## Zr3Hf2O10 (R-3m): finding the pressure that gives a chosen change in volume per atom

Which pressure brings the change in volume per atom of Zr3Hf2O10 (R-3m) to -2.01 %, within 0.10 %? Calculations with SevenNet-0+D3(BJ), carried out in SevenNet, settle this. Runs are possible at 2.5, 5, 7.5 and 10 GPa and at no other setting.

A first calculation at 10 GPa gives -3.87 %.

The opening run sat at one end of the range of settings. Its value is too low. This leaves only the settings on one side. The search continues with 5 GPa, which yields -2.03 %.

The tolerance is satisfied. The search therefore ends.